## Target volume per atom of BaSrZr2O6 (P4/mmm): search over strain along [100] under uniaxial stress

At which strain along [100] under uniaxial stress does the volume per atom of BaSrZr2O6 (P4/mmm) reach 14.18 Å³, within 0.01 Å³? This is determined by calculations with PET-OMAD-S+D3(BJ) in UPET. No settings other than -0.75, 0, +0.75 and +1.5 % were considered in the calculations.

The first run, at 0 %, gives 14.08 Å³. The next run used +1.5 %, which gave 14.22 Å³. This setting was chosen on the side indicated by physics, since stretching a crystal usually gives it more volume and the preceding value was too low. A linear estimate through the last two results gives about +1.07 %. The closest available setting, +0.75 %, is used next and yields 14.15 Å³. No setting met the tolerance. The target 14.18 Å³ lies between the results for the neighbouring settings +0.75 % and +1.5 %, but neither result falls within the tolerance. The closest result, 14.15 Å³, was obtained with +0.75 %. A linear interpolation between the two results reaches the target at about +1.07 %.